Here we look for a strain along [001] under uniaxial stress that brings the minimum direct gap of Zn4SeS3 (Pm) to 2.090 eV. The tolerance is 0.006 eV. The runs use LDA in SIESTA 5.4.2. The calculations can be done at -0.75, 0, +0.75 and +1.5 %. No other settings are available.

First run: at +1.5 %, we get 2.000 eV.

The first run sat at one end of the settings, and the value was too low. There is nowhere to go but the other way. So the next run uses +0.75 %, which gives 2.038 eV.

From the last two runs, a linear estimate puts the target at about -0.28 %. We take 0 %, the closest available. It gives 2.070 eV.

The linear estimate from the last two runs is about -0.47 %. The nearest setting is -0.75 %. There we get 2.101 eV.

The target of 2.090 eV is bracketed by -0.75 % and 0 %, which are neighbouring settings. Both results still fall outside the tolerance. We report -0.75 % as the closest, with 2.101 eV. If we draw a straight line between the two results, the target sits at about -0.48 %.